Search over biaxial strain in the (001) plane for a target mean nearest-neighbour distance of Ge4SnTe5 (Cm)

The task is to find the biaxial strain in the (001) plane at which the mean nearest-neighbour distance of Ge4SnTe5 (Cm) reaches 2.8483 Å, within 0.0010 Å. This is determined by calculations with PET-OMat-S in UPET. Only the settings -1.2, 0, +1.2 and +2.4 % can be run.

A first calculation at +1.2 % yields 2.8700 Å. The current result is too high. Since stretching a crystal usually moves its atoms apart, the next run uses 0 %, on the side this indicates. It gives 2.8597 Å. A straight line through the last two points meets the target at about −1.3 %, so the next run is at −1.2 %, the nearest available setting. It gives 2.8490 Å. The deviation from the target is within the tolerance, which ends the search.